Finding the biaxial strain in the (010) plane that gives CaCdPtSn (Amm2) the wanted density

This part looks for the biaxial strain in the (010) plane that gives CaCdPtSn (Amm2) a density of 8.8 g/cm³, within 0.1 g/cm³. All runs use MACE-MPA-0 in MACE. The workflow supports runs at -3, -1.5, 0, +1.5 and +3 % and at no other settings.

Our first run is at -1.5 % and gives 8.6 g/cm³.
With the value too low at this point, the physics helps: stretching a crystal usually lowers its density. Following that, the next setting is -3 %, which gave 8.8 g/cm³.
That falls within the tolerance, which finishes the search after two runs.